### Finding the biaxial strain in the (001) plane that gives TiWO5 (Pmn2_1) the wanted volume per atom

For TiWO5 (Pmn2_1), we look for the biaxial strain in the (001) plane at which the volume per atom comes to 13.226 Å³, allowing 0.020 Å³ either way. We use PBEsol in VASP for each calculation. For this question, the runs are limited to -0.5, 0, +0.5 and +1 %. Other settings cannot be computed here.

The first run, at 0 %, gives 13.101 Å³.

So far the value is too low. Here some physics helps: stretching a crystal usually gives it more volume. Following that, we try +1 % and get 13.260 Å³.

The target lies between the results at 0 % and +1 %, so the next run is at +0.5 %, which lies between them. It gives 13.180 Å³.

Neither +0.5 % nor +1 % gets within the tolerance, even though the target of 13.226 Å³ lies between their results and no setting lies between them. We take +1 % as the closest, with 13.260 Å³. For a rough idea, a straight line between the two results meets the target at about +0.79 %.

To sum up, this table shows each run we made, in the same order as in the text.

```
strain (%),volume per atom (Å³)
0,13.101
1,13.260
0.5,13.180
```